# Adjustment of pressure to reach a set lattice parameter b for RuAs2 (Pnnm)

This search determined the pressure at which the lattice parameter b of RuAs2 (Pnnm) equalled 6.03 Å within 0.01 Å, using PBEsol in GPAW 26.7.0. Only the settings 0, 4, 8 and 16 GPa were open to calculation.

The first run, at 0 GPa, gave 6.17 Å. The result up to this point was too high. Because pressure usually shortens the lattice parameters, the setting was changed to 8 GPa. This gave 6.10 Å. A linear estimate from the last two runs gave about 16.0 GPa, and the calculation was therefore made at 16 GPa, the nearest setting, yielding 6.03 Å. The result lay within the tolerance around the target of 6.03 Å, so no further run was made.